## Strain along [110] under uniaxial stress as a route to a target band gap in CdTe (zinc blende)

This search looks for the strain along [110] under uniaxial stress at which the band gap of CdTe (zinc blende) equals 1.18 eV, to within 0.01 eV. All runs are done with r2SCAN+D3(BJ) in VASP 6.6.1. A run can be set up at 0, +0.8, +1.6 and +2.4 %, but not at any other setting.

At +1.6 %, the first value is 1.15 eV. That is too low. One run does not show which way to go, so a second run is made at +2.4 %. It gives 1.13 eV. The last step took the value further from the target. The next run is at +0.8 %, on the other side, and gives 1.18 eV. That meets the target within the tolerance, so the search finishes with three runs.